## Screening films with (110) faces that contain oxygen by band gap

Among 13 films with (110) faces that contain oxygen, one with a band gap of 1.7 eV is sought, within 0.2 eV. The candidates are calculated one by one with r2SCAN in the unnamed code. The following values of the mean nearest-neighbour distance were calculated earlier. There is one per candidate.

```
candidate	crystal structure	film	mean nearest-neighbour distance (Å)
GeO2(110)	rutile	6.3 Å	1.813
ThSiO4(110)	I4_1/amd	7.6 Å	1.754
TiO2(110)	C2/m	10.7 Å	1.824
LaBiTe2O(110)	P4/nmm	8.5 Å	2.635
Mn2As2O7(110)	C2/m	5.2 Å	1.756
NbVO4(110)	I4_1md	7.0 Å	1.898
ZrTiO4(110)	C2/m	11.0 Å	1.881
ZrTi2N2O(110)	I4mm	6.6 Å	2.084
Mg5Zn2O7(110)	–	10 Å, Zn at the surface	2.058
YPO4(110)	I4_1/amd	7.3 Å	1.667
MgO(110)	rock salt	10.4 Å	2.045
TaCrO4(110)	I4_1md	9.3 Å	1.901
Ti4CO(110)	I4_1md	9.9 Å	2.067
```

For films with (110) faces that contain oxygen, earlier data link mean nearest-neighbour distance and band gap in opposite directions. A larger mean nearest-neighbour distance mostly comes with a smaller band gap. The search follows this link.

The first crystal tried is YPO4(110), with a band gap of 5.3 eV.

The value exceeds the target. The search moves to a larger mean nearest-neighbour distance. ZrTi2N2O(110) has 2.084 Å and gives 0.0 eV.

The last two results, joined by a straight line, suggest a mean nearest-neighbour distance of about 1.950 Å. TaCrO4(110) is nearest among those left, at 1.901 Å. It gives 1.8 eV.

This crystal meets the target. No further candidates were checked.